The following question is considered: at which strain along [001] under uniaxial stress is a minimum optical phonon frequency of 179.07 cm⁻¹ obtained for ZnPd (P4/mmm), within 0.50 cm⁻¹? It is answered by calculations with PBEsol in GPAW. The settings open to calculation are restricted to -1.6, -0.8, 0, +0.8 and +1.6 %.

At -0.8 %, the first run yields 181.70 cm⁻¹.

This exceeds the target, but one run alone does not reveal how the value responds to the setting. A second run at 0 % gives 179.16 cm⁻¹.

The tolerance is thereby met, and no further runs are needed.